Goal: find the strain along [010] under uniaxial stress at which WMo3Se3S5 (Pm) has an electronic permittivity of 13.21 within 0.01, using PBE+D3(BJ) calculations in the unnamed code. Sampling is restricted to 0, +1, +2 and +3 %, with nothing in between.

At 0 %, the first run gives 13.01.

Starting from an extreme setting gave a value that was too low. That leaves settings on one side only, and +2 % comes next, with a result of 13.12.

A straight line through the last two runs reaches the target at about +3.6 %. The nearest available setting, +3 %, gives 13.21.

This falls within the tolerance, so the search for 13.21 ends with three runs.